This search goes through 12 crystals that contain germanium to find a band gap of 0.510 eV within 0.100 eV. The calculations use LDA in Quantum ESPRESSO 7.5, one candidate at a time. The crystal structures had been relaxed beforehand with a different method, PBEsol. For all candidates, the mean atomic mass is known in advance, as listed below.

```
candidate,structure,mean atomic mass (u)
Au2GeS3,Fdd2,93.8
SiGe2,P3m1,57.8
Si5Ge3,P3m1,44.8
Pt6Si2Ge,P31m,144.4
GeO2,P4_12_12,34.9
Y2SiGeO7,Cm,35.5
SiGe4SnN8,R3m,39.2
SiGeO4,Pmn2_1,27.5
GeFe2O4,spinel,35.5
Ni2PdPtSiGe3,Pm,83.1
SiGeO4,Cmmm,27.5
Ni6Si2Ge,P-62m,53.4
```

The choice of candidates is guided by earlier results for crystals that contain germanium. In these, the band gap is mostly smaller when the mean atomic mass is higher.

The first calculation, for Ni2PdPtSiGe3, gives 0.000 eV. Since the value is too low, SiGe2 is taken next for its lower mean atomic mass of 57.8 u. The result is 0.449 eV. With 0.449 eV, SiGe2 meets the target of 0.510 eV. The search took two runs.